### Searching crystals that contain phosphorus for a given minimum direct gap

The aim is to find, among 9 crystals that contain phosphorus, a crystal with a minimum direct gap of 1.5 eV within 0.1 eV. Candidates are calculated one after another with HSE06 in VASP. These calculations start from structures that had already been relaxed with PBE. Each candidate is listed here with its mean atomic mass, which needs no new calculation.

| candidate | structure | mean atomic mass (u) |
|---|---|---|
| NaScPBr | R3m | 44.71 |
| In3AsP2 | P3m1 | 80.22 |
| Al3GaAsP3 | Pmm2 | 39.81 |
| Al4InP5 | R3m | 37.76 |
| AlGa2AsP2 | P3m1 | 50.55 |
| La2PN | P4/mmm | 80.70 |
| RuP2 | Pnnm | 54.34 |
| ZnGeP2 | I-42d | 49.99 |
| Al2InP2N | I-4m2 | 40.79 |

For crystals that contain phosphorus, earlier results suggest that the mean atomic mass and the minimum direct gap tend to move in opposite directions. Candidates with a higher mean atomic mass are therefore expected to have a smaller minimum direct gap.

First in line is In3AsP2, with a calculated value of 0.7 eV.

Since the value is too low, we turn to AlGa2AsP2, with a lower mean atomic mass of 50.55 u. The result is 2.1 eV.

This is too high, so a crystal with a higher mean atomic mass is tried next: RuP2, whose mean atomic mass is 54.34 u. It gives 1.8 eV.

The search ends here without a match. From the results so far and the rule that guided the search, the wanted crystal should have a mean atomic mass between 54.34 u and 80.22 u, but none of the untried candidates falls in that range. The closest result came from RuP2, at 1.8 eV.